Which biaxial strain in the (010) plane brings the band gap of ScGaO3 (Cm) to 2.815 eV? We accept results within 0.008 eV. Each run is done with the unnamed plane-wave code at the PBE level. Runs are only possible at -2.4, -1.6, -0.8 and 0 %.

The search begins at 0 %, with a result of 2.800 eV.

The opening run used one end of the settings. Its value is below what we want. Only the settings on one side can help now. With −1.6 %, the result is 2.876 eV.

The target lies between the results at −1.6 % and 0 %. So the next run is at −0.8 %, between them. It gives 2.840 eV.

No setting reaches the target of 2.815 eV. The results for −0.8 % and 0 % lie on either side of it. Neither is within the tolerance. The closest is 0 %, with 2.800 eV. A straight line between the two results reaches the target at about −0.30 %.